## Finding the share of Ge replaced by Sn that gives SiGe3O8 (C2/m) the wanted bulk modulus

The task is to find out at which share of Ge replaced by Sn the bulk modulus of SiGe3O8 (C2/m) equals 212.8 GPa, within 4.0 GPa, using calculations with SevenNet-l3i5+D3(BJ) in SevenNet. The available settings are 0, 33.3, 66.7 and 100 %, and runs can only be done at these values.

Our first run is at 33.3 %. It gives 220.4 GPa. This value is above the target. With only one run, we cannot yet tell which direction helps, so we try 0 % next and get 235.1 GPa. That moved the value away from the target. So we turn around and try 100 %, which gives 195.7 GPa. Following a straight line through the last two runs, the target should be at about 57 %. So we try 66.7 %, the nearest available setting, and get 202.3 GPa. So the search ends without a match. The target, 212.8 GPa, lies between the results of the neighbouring settings 33.3 % and 66.7 %, and neither is close enough. Of the two, 33.3 % comes closest with 220.4 GPa. If we join the two results with a straight line, it crosses the target at about 47 %.